We calculate the volume per atom of 10 crystals that contain lithium one by one with r2SCAN in VASP until one reaches 7.9 Å³ within 0.4 Å³.

Each candidate comes with a known mean atomic mass, collected in the table below.

| candidate | structure | mean atomic mass (u) |
|---|---|---|
| Li2W2O7 | P-1 | 44.9 |
| LiGaO2 | P6_3/mmc | 27.2 |
| LiBiO2 | R-3m | 62.0 |
| Li4ICl3 | Pm-3m | 32.6 |
| Li4PbP2 | R-3m | 42.4 |
| Li2NbBiO6 | Fm-3m | 41.2 |
| Na2Li2TeSe3 | P3m1 | 53.0 |
| LiAu2F4 | spinel | 68.1 |
| LiHg2Si2 | P4/mbm | 92.9 |
| LiO | P-6m2 | 11.5 |

Earlier results establish a rule that holds for crystals that contain lithium: the mean atomic mass and the volume per atom mostly rise together. This rule steers the search.

We begin with Na2Li2TeSe3, which gives 23.9 Å³. To bring the result down, we take a crystal with a lower mean atomic mass, namely LiO at 11.5 u. Its result is 8.1 Å³. The result matches the target within the tolerance, which identifies this crystal as the one sought.